Here we search for one setting. What strain along [010] under uniaxial stress brings the volume per atom of Al2Ru (Fddd) to 13.60 Å³? We accept any result within 0.01 Å³. The runs use VASP with mBEEF. Keep in mind that we cannot pick any setting we like. Runs exist for -1.5, -0.75, 0, +0.75 and +1.5 % and nothing else.

We begin with a run at -1.5 %. It returns 13.45 Å³. So far the value is too low. Since stretching a crystal usually gives it more volume, the search moves to -0.75 %. That run gives 13.52 Å³. A linear estimate from the last two runs puts the target near +0.11 %. We take the closest setting we have, 0 %. The result is 13.59 Å³. That does it. The setting 0 % gives 13.59 Å³, which meets the target of 13.60 Å³, after three runs.